This entry identifies which of 9 films that contain gallium has an electron affinity of 3.48 eV, within 0.04 eV. It calculates the electron affinity for one candidate at a time with HSE06 in VASP. A separate method, r2SCAN, supplies the relaxed crystal structures used here.

Earlier calculations give the band gap of each candidate, as the following table lists.

| candidate | crystal structure | film | band gap (eV) |
|---|---|---|---|
| GaInP2(11-20) | P3m1 | 4.0 Å | 2.64 |
| AlGa3InP5(11-20) | R3m | 3.9 Å | 2.71 |
| GaInAs2(11-20) | P3m1 | 6.2 Å | 1.50 |
| GaAlAs2(11-20) | R3m | 8.0 Å | 1.74 |
| Ga2BAs3(11-20) | P3m1 | 5.8 Å | 0.70 |
| Ga3In2As5(010) | Cm | 8.2 Å | 1.72 |
| Ga2AgAsSe2(100) | I-4m2 | 8.0 Å | 0.41 |
| AlGa4Sb2As3(11-20) | R3m | 8.3 Å | 1.48 |
| Al3GaO6(11-20) | R-3 | 9.8 Å | 5.22 |

In earlier results for films that contain gallium, the electron affinity is mostly smaller when the band gap is larger. The candidates are chosen with this in mind.

The first result, for AlGa4Sb2As3(11-20), is 3.75 eV. Too high. A candidate with a larger band gap follows, namely GaInP2(11-20) at 2.64 eV, and yields 3.46 eV. The crystal therefore fits the target, which ends the search.